To find which of 14 crystals that contain tantalum reaches a mean nearest-neighbour distance of 1.9668 Å within 0.0300 Å, the candidates are calculated one by one with PBEsol in the unnamed code.

The following table gives the known mean atomic mass of every candidate.

```
candidate     structure  mean atomic mass (u)
TaNiSi     half-Heusler                  89.2
Ba2TaAlO6        P4/mmm                  57.9
LaTaO4            I-4m2                  64.0
ScTa3O9            Pnma                  56.3
Ta3NbO10           Amm2                  56.8
Ta3NbP4              C2                  95.0
TiTa3N2            P3m1                 103.1
HfTa3CN3           Amm2                  96.9
TaNbN            P4/nmm                  96.0
Ta3VO10              Pm                  53.8
TaV              P4/nmm                 115.9
ZrTa6C7            Immm                  90.1
MgTa2SiO8            P2                  45.2
TaMo2N3             R32                  69.1
```

Among crystals that contain tantalum, a higher mean atomic mass has mostly gone with a larger mean nearest-neighbour distance in earlier results, and the choice of candidates follows this.

A first calculation for Ta3NbP4 yields 2.5117 Å.

Since the value is too high, a crystal with a lower mean atomic mass is chosen next. This is MgTa2SiO8, with 45.2 u, and it gives 1.8595 Å.

The last two results, joined by a straight line, point to a mean atomic mass of about 53.4 u. With 53.8 u, Ta3VO10 comes closest of the remaining candidates. Its result is 1.8467 Å.

With Ta3VO10, the result departs from the target rather than approaching it, so mean atomic mass does not account for everything. The search proceeds. Next comes LaTaO4, chosen for its higher mean atomic mass of 64.0 u because the last result was too low, and it yields 2.0326 Å.

According to a linear estimate from the last two results, the target lies at a mean atomic mass of about 60.4 u. Among those left, Ba2TaAlO6 is nearest (57.9 u) and gives 2.1250 Å.

Contrary to expectation, the value for Ba2TaAlO6 moves away from the target. Clearly mean atomic mass is not the only factor, and the search continues. Since the value is too high, a crystal with a lower mean atomic mass is chosen next. This is ScTa3O9, with 56.3 u, and it gives 1.9778 Å.

Here the tolerance is met, and this crystal is the one that was looked for.